### Locating a given Young's modulus among crystals that contain cadmium

Calculations with MACE-MPA-0 in MACE 0.3.16 are used to find, among 14 crystals that contain cadmium, one whose Young's modulus equals 49.42 GPa within 3.00 GPa. One candidate is calculated at a time. Earlier calculations give the following values of volume per atom for the candidates.

```
candidate             volume per atom (Å³)
CdTe (wurtzite)                      36.86
VCdO3 (Cmcm)                         17.05
MgCd4O5 (R3m)                        16.05
MnCd2Re5Ge4 (Cmmm)                   18.03
CdCu2SnO4 (P-3m1)                    14.98
ZnCd2S3 (P3m1)                       24.20
CdCN2 (R-3m)                         13.75
Cd4SnS5 (R-3m)                       21.63
Cs2Cd3SeN2 (P6/mmm)                  36.03
MgZn2CdO4 (P1)                       14.03
CdTe (zinc blende)                   36.82
Zr2AlIn2CdNi4 (Amm2)                 16.87
InCd2AgSe4 (Cm)                      29.77
CdAu2GeTe4 (Amm2)                    33.33
```

In earlier results for crystals that contain cadmium, the Young's modulus was mostly lower when the volume per atom was larger. This tendency is used to select among the candidates.

The first calculation, for MgCd4O5, yields 57.83 GPa.

As the result exceeds the target, the next candidate should have a larger volume per atom. MnCd2Re5Ge4, with 18.03 Å³, yields 147.79 GPa.

MnCd2Re5Ge4 moved the result away from the target, showing that the volume per atom is not all that matters. As the result exceeds the target, the next candidate should have a larger volume per atom. CdTe (wurtzite), with 36.86 Å³, yields 31.44 GPa.

The straight line through the two most recent results reaches the target at a volume per atom of about 33.95 Å³. CdAu2GeTe4, whose volume per atom of 33.33 Å³ is nearest, yields 20.18 GPa.

Against the guiding tendency, the value for CdAu2GeTe4 is further from the target. The search continues, taking this into account, since the volume per atom is not decisive on its own. Since the result is below target, ZnCd2S3 is chosen for its smaller volume per atom of 24.20 Å³. It gives 48.78 GPa.

ZnCd2S3 gives 48.78 GPa, which meets the target of 49.42 GPa, after five runs.